The aim is to find which of 8 crystals that contain selenium has a band gap of 1.512 eV, within 0.060 eV. The band gap is calculated for one candidate at a time with HSE06 in the unnamed code. All structures used here had first been relaxed with PBE.

The candidates and their known mean atomic masses are listed in the table.

```
candidate,structure,mean atomic mass (u)
Cd2TeSe,P3m1,107.85
InGeBiSe4,I-4m2,101.76
GaCuSe2,I-42d,72.80
Hg4Te3Se,P-43m,158.02
Hg2TeSe,P3m1,151.94
Cd3SeS2,P3m1,80.05
Y3Au3SeS5,R3,91.41
Zn2TeSe,P3m1,84.33
```

Earlier results for crystals that contain selenium show that those with a higher mean atomic mass mostly have a smaller band gap. This was used to guide the choice of the next candidate. We start with Cd2TeSe, which gives a band gap of 0.975 eV. Too low, so a crystal with a lower mean atomic mass is tried: Zn2TeSe, at 84.33 u, which gives 1.377 eV. From a straight line through the last two results, the target should lie at a mean atomic mass of about 76.43 u. Cd3SeS2, at 80.05 u, is the nearest of those left and gives 1.535 eV. This is within the tolerance, and the search ended after three runs with this crystal.